Reaching a wanted density in SrNbO3 (cubic perovskite): a scan of the biaxial strain in the (110) plane

The question here is which biaxial strain in the (110) plane brings the density of SrNbO3 (cubic perovskite) to 5.758 g/cm³ within 0.009 g/cm³. It is answered with PBE calculations in VASP 6.6.1. At settings other than -1.5, -0.75, 0, +0.75 and +1.5 %, no runs could be done.

Starting at 0 % gives a value of 5.665 g/cm³.

Up to this point the value was too low. It is known that stretching a crystal usually lowers its density, so the search moved to -1.5 % and obtained 5.760 g/cm³.

The result lies close enough to 5.758 g/cm³ to count as a match, and the search stopped here.

An interpolation between the runs gives about -1.468 % as the setting for exactly 5.758 g/cm³.